WMoO6 (P2_1): minimum direct gap against strain along [010] under uniaxial stress

Task: find the strain along [010] under uniaxial stress at which WMoO6 (P2_1) has a minimum direct gap of 1.216 eV, within 0.001 eV. The runs use PW91 in SIESTA. Runs are possible only at -2.25, -1.5, -0.75 and 0 %.

First run: 0 %. Result: 1.110 eV.

The first run sat at an end of the range. Its value was too low. So only the settings on one side are left. We try -0.75 % next and get 1.216 eV. This is within the tolerance of the target value. We stop here after two runs.